## A search for a set formation energy across crystals that contain gallium

Goal: pick, from 10 crystals that contain gallium, a crystal with a formation energy of −1.23 eV/atom within 0.04 eV/atom. The formation energy comes from PBE runs in VASP 6.6.1, one candidate at a time.

Earlier calculations give the volume per atom of each candidate, as listed below.

| candidate | structure | volume per atom (Å³) |
|---|---|---|
| Al4Ga4P7N | Cm | 19.5 |
| Hf3Ga2W3 | R32 | 17.8 |
| Al5GaAs3P3 | P31m | 22.2 |
| AlGa3S6 | Cm | 19.6 |
| Al4Ga2Sb4AsP | P3m1 | 27.3 |
| GaCo | CsCl type | 12.0 |
| Al4Ga3As7 | R3m | 23.6 |
| Al5GaAs2N4 | P3m1 | 14.4 |
| Sc2GaInN4 | I-4m2 | 11.6 |
| Al2Ga2GeO8 | Cm | 10.8 |

Within crystals that contain gallium, a larger volume per atom mostly means a higher formation energy, as earlier results show. This trend steers the selection. The first candidate is GaCo, with a formation energy of −0.27 eV/atom. The result exceeds the target. We move to a smaller volume per atom and take Al2Ga2GeO8 (10.8 Å³), which yields −2.24 eV/atom. Fitting a straight line to the last two points gives a volume per atom of roughly 11.4 Å³. Of the remaining crystals, Sc2GaInN4 comes closest at 11.6 Å³. It yields −0.80 eV/atom. After three runs, the search stops with no hit. The rule that guides it points to a volume per atom from 10.8 Å³ to 11.6 Å³, and the remaining candidates all lie outside that window. Sc2GaInN4 comes closest, with −0.80 eV/atom.